Matching a target density in Al3Ni2 (P-3m1) through the pressure

At what pressure does Al3Ni2 (P-3m1) get a density of 5.08 g/cm³, within 0.01 g/cm³? Calculations with PBEsol in VASP 6.6.1 answer that. As for the grid, it covers 0, 2, 4 and 6 GPa and nothing in between, since no other settings could be run.

At 2 GPa, the first calculation comes out at 4.95 g/cm³. Here the physics helps: pressure raises the density. With the current value too low, the search moves to 6 GPa, giving 5.08 g/cm³. Close enough: the result is within tolerance, and two runs were needed in total.